The task is to find the thickness of a film with (11-20) faces that gives MgCd3Te2Se2 (P3m1) an ionisation energy of 5.79 eV within 0.02 eV. Each run is a PBE calculation in VASP 6.6.1. Calculations can only be done at 4.5, 6.8, 9 and 11.3 Å.

Starting at 6.8 Å, the result is 5.60 eV. Too low, and one result says nothing about the direction. The next run, at 11.3 Å, gives 5.44 eV. The last step went the wrong way, so the next run is at 4.5 Å, on the other side. It gives 5.79 eV. With this result inside the tolerance, the search is complete after three runs.